What pressure brings the lattice parameter a of Sr2ZrTiO6 (P4mm) to 5.6011 Å, within 0.0030 Å? This was settled by calculations with PBEsol, using GPAW 26.7.0. The settings at which runs are possible are limited to 0, 2, 4 and 6 GPa.

A first run was made at 0 GPa and gave 5.6362 Å.

So far the value is too high. The next setting, 2 GPa, was picked on the side indicated by the fact that pressure usually shortens the lattice parameters, and it gave 5.6178 Å.

A straight line through the last two runs reaches the target at about 3.8 GPa. The nearest available setting, 4 GPa, was run next and gave 5.5998 Å.

This lies within the tolerance, and the search was stopped after three runs.

For reference, the runs are collected in the table below, in order of execution.

```
pressure (GPa)   a (Å)
0               5.6362
2               5.6178
4               5.5998
```